Which of these 9 crystals of space group Imm2 has a volume per atom of 20.565 Å³, give or take 0.300 Å³? We go through them one by one, computing the volume per atom with r2SCAN+D3(BJ) in the unnamed plane-wave code.

We already know the mean atomic mass of all the candidates:

| candidate | mean atomic mass (u) |
|---|---|
| ReMo3S8 | 61 |
| AlB3As4 | 45 |
| Cd3SeS2 | 80 |
| TaWMo2S8 | 68 |
| NbWMo2S8 | 60 |
| VWMo2S8 | 57 |
| AlBN2 | 16 |
| K2TaNbO6 | 45 |
| LuYIn2O6 | 59 |

We lean on earlier results for crystals of space group Imm2 here, which show that those with a higher mean atomic mass mostly also have a larger volume per atom.

The first candidate is NbWMo2S8, with a volume per atom of 18.218 Å³. The value is too low. The next choice is therefore TaWMo2S8, which has a higher mean atomic mass of 68 u, and its result is 18.230 Å³. Since that is too low, Cd3SeS2, with a higher mean atomic mass of 80 u, is next. Result: 26.074 Å³. If you put the results up on the board next to the rule that guided the search, they say the mean atomic mass of the crystal we are looking for ought to lie between 68 u and 80 u. When we check the candidates we have not tried yet, though, none of them lands in that range. The nearest result was 18.230 Å³, which came from TaWMo2S8.